Which of 12 crystals that contain selenium has a volume per atom of 32.54 Å³, within 0.40 Å³? To answer this, the volume per atom is calculated candidate by candidate at the PET-OMat-S level using UPET 0.3.1.

Each candidate is listed below together with its mean atomic mass, which is known beforehand.

| candidate | mean atomic mass (u) |
|---|---|
| Co3Sn2SeS (R3m) | 75 |
| LiYSe2 (R-3m) | 63 |
| Cu3PSe2S2 (C2) | 55 |
| CaZn3SeS3 (P3m1) | 51 |
| HgSbSe2 (R-3m) | 120 |
| Zn3SnSe4 (P4/mmm) | 79 |
| Na2SeO4 (Fddd) | 27 |
| ZnBe2CdTe2Se2 (Cm) | 76 |
| Al2CuPSe2 (I-4m2) | 51 |
| MgCd3SeS3 (R3m) | 67 |
| PtSn3Se8 (R-3m) | 99 |
| Pb2TeSe (Cm) | 155 |

Among crystals that contain selenium, previous calculations show that a higher mean atomic mass generally accompanies a larger volume per atom. The selection is informed by this correlation.

The first candidate, ZnBe2CdTe2Se2, gives a volume per atom of 24.44 Å³. With the value too low, a higher mean atomic mass is sought, and HgSbSe2 (120 u) is selected. It returns 26.54 Å³. As this falls short of the target, a crystal with a higher mean atomic mass is chosen next: Pb2TeSe, with 155 u, which gives 32.69 Å³. The target is reproduced within the tolerance, and this crystal is accordingly selected.